Aim: find which of 16 films that contain manganese has a surface energy of 2.04 J/m², within 0.09 J/m². The surface energy is calculated with PET-OMat-S in UPET, one candidate at a time. Known values of mean nearest-neighbour distance from earlier calculations are given in the table for each candidate.

| candidate | crystal structure | film | mean nearest-neighbour distance (Å) |
|---|---|---|---|
| BaMn2P2(101) | I4/mmm | 7.3 Å | 2.452 |
| MnCdTe2(100) | Pmn2_1 | 4.6 Å | 2.716 |
| MnGaCo2(110) | Heusler | 6.1 Å | 2.433 |
| Mn4Cu(10-11) | R-3m | 8.5 Å | 2.373 |
| BaMn2As2(101) | I4/mmm | 3.7 Å | 2.555 |
| VMnN(110) | I4_1md | 5.6 Å | 1.884 |
| MnMo(010) | Cmmm | 16.9 Å | 2.560 |
| MnCrTe2(110) | P4/mmm | 5.7 Å | 2.770 |
| MnCrSe2(10-10) | P-3m1 | 9.9 Å | 2.620 |
| MnNi2Si(110) | Heusler | 8.1 Å | 2.415 |
| MnNi2Ge2(001) | Cmcm | 14.9 Å | 2.393 |
| MnAlGe(100) | P4/nmm | 5.8 Å | 2.507 |
| MnCo2(0001) | CdI2 type | 11.8 Å | 2.397 |
| LaMn2Si2(101) | I4/mmm | 3.8 Å | 2.494 |
| Mn3Ir(10-10) | P6_3/mmc | 4.4 Å | 2.358 |
| Mn2Au5(100) | C2/m | 9.0 Å | 2.758 |

Earlier results for films that contain manganese show a trend. Those with a larger mean nearest-neighbour distance mostly have a lower surface energy. This guides the choice of candidates.

The first candidate, Mn3Ir(10-10), gives 2.65 J/m².

Above the target. Next candidate: MnAlGe(100), with a larger mean nearest-neighbour distance of 2.507 Å. Result: 1.35 J/m².

A linear estimate places the target near a mean nearest-neighbour distance of 2.428 Å. The next candidate is MnGaCo2(110) (2.433 Å), the closest of those remaining, with a result of 2.13 J/m².

This crystal meets the target. The search is complete.